Crystals of space group I-4m2 screened for a target band gap

Among 12 crystals of space group I-4m2, which one has a band gap of 1.366 eV, within 0.100 eV? To answer this, we calculate the band gap with r2SCAN in VASP, one candidate after another. The formation energy of each candidate is known from earlier calculations. The values are listed below.

\begin{tabular}{lr}
\hline
candidate & formation energy (eV/atom) \\
\hline
TiGeO4 & -2.5614 \\
PdPtSi & -0.7190 \\
SnBi2Te4 & -0.1535 \\
Bi2AsSeCl & -0.0132 \\
TiSnO4 & -2.5553 \\
Zn2CdO3 & -1.4733 \\
La3Si2N3O4 & -2.4814 \\
Al2InAs2N & -0.4901 \\
TiSiO4 & -3.0572 \\
Ta2Ge2SnC & 0.2384 \\
Ga3As2P & -0.4700 \\
Sc3Ga5N8 & -1.0390 \\
\hline
\end{tabular}

Earlier results suggest a rule that holds for crystals of space group I-4m2. Where the formation energy is higher, the band gap is mostly smaller. We follow this rule in choosing candidates.

The first candidate is PdPtSi. Its band gap comes out as 0.000 eV.

The value is too low. A lower formation energy is called for, so La3Si2N3O4 comes next (-2.4814 eV/atom). The result is 1.443 eV.

The search is complete after two runs. This is the crystal sought.